## Adjustment of biaxial strain in the (110) plane to reach a prescribed band gap for BaTi2PbO6 (P4/mmm)

At which biaxial strain in the (110) plane does the band gap of BaTi2PbO6 (P4/mmm) come to 1.877 eV, within 0.008 eV? This is answered by PBE calculations carried out in Quantum ESPRESSO. Only -1, 0, +1 and +2 % are supported as settings for new runs.

Starting at 0 %, the result is 1.857 eV. This is too low, and the direction is not yet known, so a second run is made at +2 %. It gives 1.720 eV.

Going the other way, a run at -1 % gives 1.876 eV. The target of 1.877 eV is thus met within the tolerance, and the search is concluded after three runs.